# Finding the biaxial strain in the (100) plane that gives Mg2Cd3HgTe6 (Cm) a target minimum direct gap

The question here is at which biaxial strain in the (100) plane the minimum direct gap of Mg2Cd3HgTe6 (Cm) reaches 0.59 eV, within 0.01 eV, and we answer it with LDA calculations in SIESTA 5.4.2. These calculations start from structures that had already been relaxed with PBE. The calculations can only be carried out at 0, +1, +2 and +3 %, so the answer has to come from among these settings.

The search begins at 0 %, where the value is 0.70 eV. The first run used the setting at the very end of the range, and its result came out too high. That leaves only the settings on one side of it, so the next run used +1 %, which gave 0.65 eV. Drawing a straight line through the last two results puts the target near +2.2 %, so we run at +2 %, the closest setting available, and get 0.59 eV. The result is within the tolerance, which completes the search after three runs.